In this example we wanted to know at which pressure the lattice parameter a of CO2 (Pa-3) reached 5.42 Å, within 0.03 Å. We answered this with PET-OMat-S+D3(BJ) calculations in UPET 0.3.1. We restricted ourselves to 0, 1.5, 3 and 6 GPa, because no calculations could be carried out at any other setting.

Our first run was at 0 GPa. It gave 5.68 Å.

At this point the value was too high. We knew that pressure usually shortens the lattice parameters, so we chose 3 GPa as the next setting, on the side that this pointed to. It gave 5.30 Å.

From the last two points, a straight line gave about 2.1 GPa for the target. The nearest available setting was 1.5 GPa. It gave 5.44 Å.

Since this was close enough to the target of 5.42 Å, no further runs were needed.